Sought here is the pressure that gives NiPtSi2 (Pmn2_1) a lattice parameter a of 3.479 Å within 0.003 Å. The values come from PBEsol in VASP 6.6.1. Sampling is restricted to 0, 3, 6, 9 and 12 GPa, with nothing in between.

Starting at 0 GPa yields 3.497 Å. It is known that pressure usually shortens the lattice parameters. With the current value too high, that points to 6 GPa, and the run there gives 3.466 Å. From the last two results, a straight line suggests roughly 3.5 GPa. The nearest choice is 3 GPa, which gives 3.481 Å. The target of 3.479 Å is met within the tolerance, and the search is complete after three runs.

The table gives every run in order of execution.

```
pressure (GPa)	a (Å)
0	3.497
6	3.466
3	3.481
```